Locating a target value of mean nearest-neighbour distance among crystals that contain yttrium

Which of 10 crystals that contain yttrium has a mean nearest-neighbour distance of 2.6773 Å within 0.0500 Å? To answer this, candidates were calculated one after another using PBEsol as implemented in VASP 6.6.1.

The candidates and their known mean atomic mass are as follows.

\begin{tabular}{lrr}
\hline
candidate & structure & mean atomic mass (u) \\
\hline
Y3Al3NiPd2 & P-6 & 68.8 \\
LaY3N4 & Pm-3m & 57.7 \\
YCu2Pb & Heusler & 105.8 \\
YScNb2O8 & P2 & 37.3 \\
Y5Bi3 & P6\_3/mcm & 133.9 \\
YAlO3 & Pnma & 32.8 \\
YScAlGaN4 & Pm & 35.8 \\
ErYZnCd & F-43m & 108.5 \\
NdYAu2Bi4 & P4mm & 182.9 \\
YTiAl2O6 & R3 & 28.7 \\
\hline
\end{tabular}

Earlier results for crystals that contain yttrium show that those with a higher mean atomic mass mostly have a larger mean nearest-neighbour distance, and this trend was used to guide the choice of candidates.

1. The calculation for YAlO3, the first candidate, gives 1.9702 Å.
2. Being below the target, this result points to a higher mean atomic mass. YCu2Pb, with 105.8 u, was therefore calculated next and gives 2.8825 Å.
3. Since the result is too high, a candidate with a lower mean atomic mass was selected, namely Y3Al3NiPd2 (68.8 u), which gives 2.7113 Å.

This crystal meets the requirement, and no further candidates were examined.